We look for the share of N replaced by C that brings the volume per atom of ZrHf4N5 (Immm) to 11.8 Å³, to within 0.1 Å³, calculating with rev-vdW-DF2 in CP2K 2026.2. Only the settings 0, 20, 80 and 100 % were available for the calculations.

The first run, at 100 %, gives 12.5 Å³. With the first run at an extreme setting and its value too high, every remaining setting lies on one side of it. Of these, we take 80 % next, and it gives 12.4 Å³.

The direction was right, the step too small. At 20 %, further on, the result is 11.8 Å³. With this result inside the tolerance, we can stop the search.